The lattice parameter a of CrPCl (P-6m2) is to reach 3.4784 Å, within 0.0060 Å, by a suitable choice of pressure. Calculations with rev-vdW-DF2 in VASP 6.6.1 find it. The search is restricted to 0, 2, 4 and 6 GPa, since no other settings can be run.

Start at 2 GPa: the result is 3.4381 Å. The value is too low. We know that pressure usually shortens the lattice parameters, so 0 GPa is the setting to try, and it yields 3.4772 Å. This matches 3.4784 Å within the tolerance, which ends the search.